## Search among films that contain aluminium for a wanted electron affinity

The task was to find which of 12 films that contain aluminium had an electron affinity of 4.472 eV, within 0.080 eV. The electron affinity was calculated with revTPSS in VASP for one candidate at a time. Structural relaxation had been carried out earlier with PBE, and the relaxed structures were used as given. The table below gives the band gap for each candidate, taken from calculations made earlier.

```
candidate         crystal structure                     film  band gap (eV)
InAlSb2(11-20)                  R3m                    9.1 Å            0.9
Al2SbAs(100)                  P-4m2                   14.8 Å            0.5
Al3As2N(100)                  I-4m2                    7.5 Å            0.6
YAlO3(11-20)                      –   11 Å, O at the surface            4.2
AlN(10-10)                 wurtzite                   10.8 Å            2.7
LiAlO2(001)                P4_12_12                    9.4 Å            3.9
Al3In2N5(11-20)                   –   8 Å, In at the surface            0.9
AlInSbN3(100)                     –  10 Å, Sb at the surface            1.9
Al5AsP4(100)                    I-4                   17.6 Å            0.6
Al4SbAs2P(11-20)                R3m                    4.1 Å            2.0
Y2Al2SeO5(11-20)                  –  11 Å, Se at the surface            2.8
AlBiO3(100)                    C2/m                   11.8 Å            2.5
```

Previous results for films that contain aluminium pointed to a smaller electron affinity in those with a larger band gap, and this served as the guide for the search.

First, Al3In2N5(11-20) was calculated, giving an electron affinity of 3.916 eV. Since the value was too low, the next candidate had a smaller band gap. This was Al3As2N(100), with a band gap of 0.6 eV, and it gave 4.168 eV. That was too low, so a crystal with a smaller band gap came next: Al2SbAs(100), whose band gap was 0.5 eV. It gave 4.422 eV. That result matched 4.472 eV within the tolerance, so the search stopped after three runs.